The task is to find the biaxial strain in the (0001) plane at which CoNiRuSi6 (P3m1) has a volume per atom of 14.116 Å³, to within 0.030 Å³, using calculations with PET-OMat-S in UPET 0.3.1. Keep in mind that runs are available only at 0, +1, +2 and +3 %, so the answer has to be one of these values.

As a starting point we take +1 %, and the result is 13.906 Å³. Since the value is too low and stretching a crystal usually gives it more volume, there is no need to test settings on the other side. The next run, at +3 %, produces 14.211 Å³. If we draw a straight line through the two most recent results, it meets the target near +2.4 %. We therefore run at +2 %, the closest setting we can use, and get 14.050 Å³. Although the target of 14.116 Å³ lies between the results for +2 % and +3 %, which are neighbours among the available settings, neither result is close enough to count. The best we can report is +2 %, giving 14.050 Å³. Interpolating linearly between the two results suggests that the target would be reached at about +2.4 %.